We seek, among 13 crystals of space group P-3m1, one whose effective electron mass is 0.449 mₑ within 0.020 mₑ, calculating the effective electron mass of one candidate at a time with GLLB-SC in GPAW 26.7.0. The geometries used here come from a relaxation with PBEsol.

Earlier calculations give the following values of minimum direct gap for the candidates.

| candidate | minimum direct gap (eV) |
|---|---|
| BaPb2S3 | 2.31 |
| AlGa2InO6 | 4.40 |
| MgAl2C2 | 4.39 |
| GaIn2N3 | 1.24 |
| CaMg2Bi2 | 1.44 |
| BaMg2As2 | 2.91 |
| Pb2SeS | 2.17 |
| Ca2NF | 4.21 |
| Ca3P2 | 3.06 |
| BaCa2S3 | 4.54 |
| BaMg2Sb2 | 2.58 |
| RbAu3Se2 | 3.02 |
| BaCa2F6 | 12.64 |

Among crystals of space group P-3m1, a larger minimum direct gap has mostly gone with a larger effective electron mass in earlier results. The choice of candidate follows this trend. Starting with BaMg2As2, the effective electron mass comes out as 0.387 mₑ. Since the last result is too low, the next candidate has a larger minimum direct gap: MgAl2C2, at 4.39 eV, giving 0.390 mₑ. Too low, so a crystal with a larger minimum direct gap is next: BaCa2S3, with minimum direct gap 4.54 eV. It gives 0.460 mₑ. The target is 0.449 mₑ, and this crystal meets it. Total: three runs.